# Adjustment of strain along [110] under uniaxial stress to obtain a prescribed minimum direct gap for K3TaNb2O9 (P4mm)

It is to be determined at which strain along [110] under uniaxial stress the minimum direct gap of K3TaNb2O9 (P4mm) reaches 2.27 eV, within 0.01 eV. This is answered by calculations with PBEsol in ABINIT 10.8.3. No setting other than 0, +1, +2 and +3 % can be used in a run.

At 0 %, a value of 2.34 eV is obtained in the first run. Because the first run was placed at the end of the available range and its value was too high, the search is restricted to the settings on one side. The next run uses +1 %, and 2.27 eV is obtained. With this result inside the tolerance, the search is complete after two runs.